Task: find the pressure at which Ba2ZrTiO6 (P4/mmm) has a lattice parameter a of 5.792 Å (tolerance 0.008 Å). Calculations are run with PET-OMat-S+D3(BJ) in UPET 0.3.1. Calculations can be carried out at 0, 4, 8 and 16 GPa and at no other settings.

The first run is made at 8 GPa. Result: 5.708 Å. Because pressure usually shortens the lattice parameters, and the value obtained so far is too low, the search was moved to 0 GPa. This run gave 5.795 Å. The value is within the tolerance, and the search was stopped here, after two runs. Interpolation between the runs puts the exact value of 5.792 Å at about 0.28 GPa.